The biaxial strain in the (001) plane is varied until the mean nearest-neighbour distance of ZrHf2RuN4 (Pmmm) comes to 2.2210 Å, within 0.0010 Å. The runs use PET-MAD-S 1.6 in UPET. The available settings are -1.6, -0.8, 0, +0.8 and +1.6 %, and no others can be run.

At 0 %, the first value is 2.2138 Å. So far the result is too low. It is known that stretching a crystal usually moves its atoms apart. This points to +0.8 % as the next setting, which gives 2.2172 Å.

A linear estimate from the last two runs points to about +1.69 %. The closest setting on offer is +1.6 %. It gives 2.2209 Å. That lies within the tolerance around the target of 2.2210 Å. The search stops here.